**Setting the band gap of GaAlP2 (R3m) through adjustment of the biaxial strain in the (0001) plane**

This section determines, by PBEsol calculations in VASP 6.6.1, the biaxial strain in the (0001) plane that brings the band gap of GaAlP2 (R3m) to 1.09 eV with a tolerance of 0.03 eV. The set of permitted settings is limited to 0, +1.5, +3 and +4.5 %, and any run must use one of these.

The search begins at 0 %, where the value is 1.45 eV. Next is +1.5 %, which gives 1.40 eV. It was chosen because the first run, at an extreme of the range, gave a value above the target, so only one side of the range was left to search.

The last step went the right way but not far enough, so the next run is at +3 %, further on. It gives 1.10 eV. This falls within tolerance, so the search is complete after three runs.